Among crystals that contain chlorine, a crystal with a given minimum direct gap

One at a time, 10 crystals that contain chlorine are calculated with PBE+D3 in GPAW until one shows a minimum direct gap of 5.0 eV, within 0.1 eV. All structures had first been relaxed with PBE+D3(BJ). Each candidate's mean atomic mass is known beforehand and appears in the table below.

```
candidate,structure,mean atomic mass (u)
CdCl2,fluorite,61.10
CaMgCl4,P2/m,34.36
CdCl2,CdI2 type,61.10
CdHgCl4,C2/m,75.80
CdCl2,P-4m2,61.10
CuTe2Cl,P2_1/c,88.55
SbCl3,R-3,57.03
Ag4I3Cl,P3m1,105.95
MgZnCl4,C2/m,38.58
In2BrClO2,Pmm2,62.83
```

Earlier results for crystals that contain chlorine show that those with a higher mean atomic mass mostly have a smaller minimum direct gap, which guides the choice among these candidates. Calculated first, CdCl2 (CdI2 type) gives 3.6 eV. With the result below the target, MgZnCl4 is chosen for its lower mean atomic mass of 38.58 u. It gives 4.5 eV. Too low a result calls for a lower mean atomic mass, and CaMgCl4, with 34.36 u, gives 4.9 eV. The crystal thus meets the target within the tolerance, and the search ended.